The ionisation energy of films that contain carbon and a search for a target value

The task: among 11 films that contain carbon, find one whose ionisation energy is 5.31 eV, within 0.06 eV. We run LDA in Quantum ESPRESSO for one crystal at a time. Here is the band gap of each candidate, as found in earlier calculations.

```
candidate         crystal structure              film  band gap (eV)
SiGe2C(11-20)                   R3m             3.5 Å          0.654
VTl2CS(11-20)                 P-6m2             3.4 Å          0.200
SiC(10-10)                 wurtzite  13.3 Å, H-capped          2.458
SnC(11-20)                 wurtzite   3.5 Å, H-capped          3.631
Al2CO(11-20)                  P-6m2             8.6 Å          2.324
Si2Ge2SnC(11-20)               P3m1             3.8 Å          0.587
Si2GeC(11-20)                  P3m1             3.4 Å          0.608
Ge3C(11-20)                     R3m             3.6 Å          0.485
Y3C2Br(11-20)                 P-3m1             7.2 Å          0.428
Si2Ge5C(11-20)                 P3m1             9.4 Å          0.155
NbSiC2(10-10)                P6_3mc             5.5 Å          0.000
```

Earlier results for films that contain carbon link the two properties: a larger band gap mostly comes with a higher ionisation energy. This holds for films that contain carbon, and we use it to guide the choice.

1. First up is Si2Ge2SnC(11-20), with an ionisation energy of 5.12 eV.
2. This is too low, so we go to a crystal with a larger band gap. That is SiGe2C(11-20), with 0.654 eV. Its result is 5.03 eV.
3. For SiGe2C(11-20), the value went the wrong way. The rule of thumb did not hold here. The band gap is only part of the story, so we continue. We are below the target. So we look for a larger band gap. Al2CO(11-20), at 2.324 eV, gives 5.35 eV.

It meets the target within the tolerance. We have found our crystal.